The task is to find, among 9 crystals of space group P-3m1, one whose minimum direct gap is 0.845 eV to within 0.080 eV. Each candidate is calculated in turn with AM05 in VASP 6.6.1.

The table below lists the mean nearest-neighbour distance of each candidate, taken from earlier calculations.

```
candidate  mean nearest-neighbour distance (Å)
Mg3Sb2                                  2.8806
ScAlCu2O4                               1.8794
AlGaCu2O4                               1.8760
Hf2TiO6                                 2.1033
SrCd2As2                                2.8034
ScGaCu2O4                               1.8854
SiGe3                                   2.4067
Sc3C2Cl                                 2.3343
Rb2PtC2                                 2.1728
```

Earlier results for crystals of space group P-3m1 show that those with a larger mean nearest-neighbour distance mostly have a smaller minimum direct gap. We use this to guide the choice.

We start with ScGaCu2O4. Its minimum direct gap is 1.560 eV. Too high. We therefore choose Rb2PtC2, with a larger mean nearest-neighbour distance of 2.1728 Å, and obtain 1.080 eV. A linear estimate from the last two results points to a mean nearest-neighbour distance near 2.3135 Å. The closest remaining candidate is Sc3C2Cl (2.3343 Å), which gives 0.394 eV. After three runs, the search ends without a match. The results so far, together with the rule that guided the search, place the wanted crystal at a mean nearest-neighbour distance between 2.1728 Å and 2.3343 Å, but none of the untried candidates falls in that range. The closest result was that of Rb2PtC2, at 1.080 eV.